For TiTaSiGe (Pmm2), which biaxial strain in the (010) plane gives a density of 8.801 g/cm³, within 0.010 g/cm³? Each run is a PET-OMAD-S calculation in UPET. The calculations can be done at -1.6, -0.8, 0, +0.8 and +1.6 % and at no other setting.

At 0 %, the first run gives 8.778 g/cm³.

Because stretching a crystal usually lowers its density and the current value is too low, the next setting to try is -1.6 %. This yields 8.902 g/cm³.

The target lies between the results at -1.6 % and 0 %. The next run is at -0.8 %, between them. It gives 8.838 g/cm³.

No setting reaches 8.801 g/cm³ within the tolerance. The two neighbouring settings -0.8 % and 0 % give results on either side of it. Of these, 0 % is closer, with 8.778 g/cm³. Drawing a straight line between the results gives roughly -0.31 %.